For CsF (rock salt), we seek the pressure at which the volume per atom equals 24.819 Å³ within 0.100 Å³, using r2SCAN calculations in VASP. For reference, the available settings are 0, 1, 2, 3 and 4 GPa, and no others.

The search starts at 4 GPa, with a result of 24.274 Å³.

The value so far is too low. Since pressure lowers the volume per atom, the next run moves to 3 GPa, which gives 24.839 Å³.

The value is now close enough to 24.819 Å³, and the search ends after two runs.

An interpolation between the runs places an exact value of 24.819 Å³ at roughly 3.04 GPa.